**The pressure at which AlN (wurtzite) attains a prescribed change in volume per atom**

We search for the pressure that gives AlN (wurtzite) a change in volume per atom of -6.217 % within 0.300 %. The change in volume per atom is calculated with PBEsol in VASP. Only the settings 5, 10, 15 and 20 GPa are available for calculation.

Run 1 is at 10 GPa and gives -4.442 %. The value lies too high. To find which way to go, the next run is at 5 GPa, and it gives -2.340 %. From a straight line through the last two results, the target lies at about 14.2 GPa. The next run is at 15 GPa and gives -6.348 %. This result matches the target of -6.217 % within the tolerance. The search ends here, after three runs.